# The share of In replaced by Ga that gives In2O3 (R-3c) a chosen band gap

At which share of In replaced by Ga does the band gap of In2O3 (R-3c) come to 2.75 eV, within 0.08 eV? Calculations with LDA in GPAW 26.7.0 answer this. The crystal structures come from an earlier relaxation with a different method, PBEsol. Runs are possible at 0, 25, 50, 75 and 100 % only.

The search begins at 50 %, which yields 1.67 eV. This is below the target. One run does not show which way to move, so a second run follows at 75 %. It gives 2.12 eV. The step went the right way and stopped short, so the run at 100 %, further along, follows and gives 2.73 eV. The value falls within the tolerance of the target, which ends the search.